Finding the share of Si replaced by Bi that gives Si2N2O (Cmc2_1) a desired gap between filled and empty levels

The question addressed here is at which share of Si replaced by Bi the gap between filled and empty levels of Si2N2O (Cmc2_1) reaches 0.25 eV, within 0.02 eV, and it is answered by PBE calculations in GPAW. Calculations are available only at 0, 8.33, 12.5 and 25 %, so the answer can be given only in terms of these settings.

At 0 %, the initial run produces 4.88 eV. With the first run at one end of the range producing a value that was too high, only settings lying on one side were left to examine. Of these, 8.33 % came next, and the result was 0.30 eV. The direction was right but the step was too small, so the search moves on to 12.5 %, where the result is 0.25 eV. Since this agrees with the target of 0.25 eV within the tolerance, no further runs are needed.